I want to find, among 12 crystals of space group P3m1 that contain selenium, one with a minimum direct gap of 1.6 eV within 0.1 eV. Each candidate is calculated separately with G0W0@LDA in ABINIT. The geometries come from a prior relaxation with PBEsol. For every candidate the mean atomic mass is known beforehand:

| candidate | mean atomic mass (u) |
|---|---|
| BeCd2Se3 | 78.5 |
| ZnCd2Se3 | 87.9 |
| MgHgSe2 | 95.7 |
| HgPbSeS | 129.7 |
| ZnCdSeS | 72.2 |
| Zn2TeSe | 84.3 |
| Zn3SeS2 | 56.5 |
| Cd3SeS2 | 80.1 |
| ZnCd2SeS2 | 72.2 |
| Mg3Te2Se | 67.8 |
| Zn2BeSeS2 | 47.1 |
| MgCd2Te2Se | 97.2 |

I choose using a trend from earlier results for crystals of space group P3m1 that contain selenium: where the mean atomic mass is higher, the minimum direct gap is mostly smaller. I begin with Cd3SeS2 and get a minimum direct gap of 1.2 eV. The result is below the target. Next I try Mg3Te2Se, whose mean atomic mass is lower (67.8 u), and obtain 3.0 eV. A linear estimate from the last two results gives a mean atomic mass of about 77.4 u. The closest remaining candidate is BeCd2Se3 (78.5 u), which yields 1.6 eV. That matches the target of 1.6 eV within the tolerance, so I stop here.